At what strain along [001] under uniaxial stress does the minimum direct gap of CaF2 (fluorite) reach 9.703 eV, within 0.007 eV? Calculations with HSE06@PBE in GPAW 26.7.0 answer this question. A separate relaxation with PBEsol supplied the crystal structures. Calculations can be run only at the settings 0, +0.5, +1 and +1.5 %.

The first run, at 0 %, gives 9.790 eV. With the first run at the edge of the range and its value too high, one side of the range is closed. The next run is at +1 %. Its value is 9.725 eV.

A linear estimate from the last two runs puts the target near +1.34 %. We run at +1.5 %, the closest available setting, and obtain 9.690 eV. Between the neighbouring settings +1 % and +1.5 %, the result passes the target of 9.703 eV. Neither setting comes within the tolerance. The closest value belongs to +1.5 % and is 9.690 eV. An estimate by straight-line interpolation gives about +1.31 % for the target.

For reference, the next table records every run in this section. The rows follow the order in which the runs were made.

```
strain (%)  minimum direct gap (eV)
0                             9.790
1                             9.725
1.5                           9.690
```